Goal: one of 11 crystals of space group P6_3mc with an elastic constant C44 of 48 GPa, within 2 GPa. Candidates are calculated singly with PET-MAD-S 1.6+D3(BJ) in UPET 0.3.1. Earlier calculations provide the mean nearest-neighbour distance for all candidates, as follows.

| candidate | mean nearest-neighbour distance (Å) |
|---|---|
| CaAlSbO | 2.136 |
| CaAlPO | 2.045 |
| WAsBr | 2.556 |
| HfSiC2 | 1.939 |
| Al2SeS | 2.378 |
| Al3GaPN3 | 1.964 |
| In2SeS | 2.582 |
| LaTeCl | 3.017 |
| Ga2SeS | 2.393 |
| CaAlBiO | 2.160 |
| MoPBr | 2.479 |

The choice follows what earlier results show for crystals of space group P6_3mc, namely that the elastic constant C44 tends to fall as the mean nearest-neighbour distance rises. First I calculate HfSiC2 and get 58 GPa. That is too high, so I take a crystal with a larger mean nearest-neighbour distance next: CaAlPO, whose mean nearest-neighbour distance is 2.045 Å. It gives 52 GPa. Linear estimate from the last two runs: a mean nearest-neighbour distance of about 2.116 Å. Of those left, CaAlSbO (2.136 Å) is nearest and gives 37 GPa. I did not find a suitable crystal. Based on the results and the guiding rule, the target of 48 GPa calls for a mean nearest-neighbour distance between 2.045 Å and 2.136 Å, and the candidates not yet computed all lie outside that range. Over three runs, the closest result was for CaAlPO, with 52 GPa.